**Screening crystals that contain potassium by their formation energy**

Out of 12 crystals that contain potassium, we look for a crystal whose formation energy comes to -1.5641 eV/atom, allowing 0.0700 eV/atom. Its formation energy is computed candidate by candidate with PBEsol in GPAW 26.7.0.

The volume per atom of every candidate is already known from earlier calculations, as the following table shows.

```
candidate	structure	volume per atom (Å³)
K2PNO6	Pm	17.157
K4BeAsP	R3m	32.351
CsKAgAuCl6	P4_2/mmc	25.863
K5CuSe3	P-62m	34.584
KZnSb	P6_3mc	34.134
Rb2KTi3P3Br6	P-62m	28.523
KYSn2O6	I-42m	12.689
K2CuPCl6	Fm-3m	22.766
CsKGaAgCl6	P4_2/mmc	25.898
KTi2AlO6	Pmm2	13.348
K2GeSnCl6	P4/mmm	30.124
K2InAgCl6	Fm-3m	26.956
```

Among crystals that contain potassium, a larger volume per atom has mostly gone together with a higher formation energy in earlier results, and the search uses this to decide which candidate to try.

The first candidate is K2GeSnCl6, and its formation energy comes out as -1.3527 eV/atom.

Being above the target, the result points toward a smaller volume per atom, so we calculate Rb2KTi3P3Br6 (28.523 Å³) and find -1.0915 eV/atom.

The calculation for Rb2KTi3P3Br6 goes against the rule of thumb, since the result moved away from the target. Other factors besides the volume per atom matter, but we continue the search. Since the value lies above the target, we turn to a crystal with a smaller volume per atom, namely K2CuPCl6 with 22.766 Å³, and obtain -1.1474 eV/atom.

That result is too high, so a crystal with a smaller volume per atom comes next: K2PNO6, whose volume per atom is 17.157 Å³. It gives -1.5537 eV/atom.

This crystal is therefore the one the search was looking for.